The task is to find, among 12 crystals of four elements, one with a Young's modulus of 88 GPa, within 9 GPa. Candidates are calculated one after another with PET-OMAD-S in UPET. The volume per atom of each candidate is known from earlier calculations and is listed in the table below.

| candidate | structure | volume per atom (Å³) |
|---|---|---|
| Zn6Te2SeS3 | P3m1 | 22.57 |
| AlGaIn6P8 | Pm | 24.09 |
| HfTi2NbSi8 | Pm | 14.57 |
| Ta3WC2N2 | Cm | 10.72 |
| Ge2SnPb2C | I-4m2 | 25.84 |
| Cd2Hg3Se2S3 | R3m | 26.42 |
| Cd10Te8SeS | Pm | 32.59 |
| GaInCu2Te4 | I-4 | 28.33 |
| ZrSi2Ge2C | Cm | 17.72 |
| TiRuW2O8 | Pm | 10.77 |
| CuAgAu4Sn6 | R3 | 21.81 |
| Hf4Ni4GeSn3 | P-43m | 17.84 |

Earlier results for crystals of four elements show that those with a larger volume per atom mostly have a lower Young's modulus, and we use this to guide the choice.

Starting with Ge2SnPb2C, we obtain 55 GPa. Because the last result is too low, the next choice is AlGaIn6P8, a crystal with a smaller volume per atom (24.09 Å³). It gives 84 GPa. The result is within the tolerance, so this is the crystal we were looking for.